The aim is to find the biaxial strain in the (001) plane at which the strain normal to the plane of In2WO6 (P4_2/mnm) comes to 1.5 %, within 0.1 %. Calculations with PET-MAD-S 1.6 in UPET are used for this. Only the settings -2, -1, +1 and +2 % are available for runs.

At +2 %, the first calculation yields -1.3 %. As a crystal that is stretched in a plane usually gets thinner across it, and the present result is too low, the setting -1 % lies on the appropriate side. Its run gives 0.7 %. By a linear estimate from the last two runs, the target lies near -2.2 %. The closest available setting, -2 %, gives 1.5 %. Since this is within the tolerance, the search is closed, having taken three runs in total.